We look for the biaxial strain in the (001) plane at which SnSeS (Cm) has a density of 5.170 g/cm³, within 0.010 g/cm³, using PET-OMat-S+D3(BJ) in UPET 0.3.1. Keep in mind that runs can be done only at -2, -1, 0, +1 and +2 %.

The first run, at 0 %, gives 5.228 g/cm³. The value so far is too high. Since stretching a crystal usually lowers its density, the next run uses +2 %, which gives 5.120 g/cm³. A linear estimate from the last two runs puts the target near +1.1 %. We run at +1 %, the closest setting available, and get 5.169 g/cm³. This meets the target of 5.170 g/cm³ within the tolerance, so no further runs are needed. In total the search took three runs.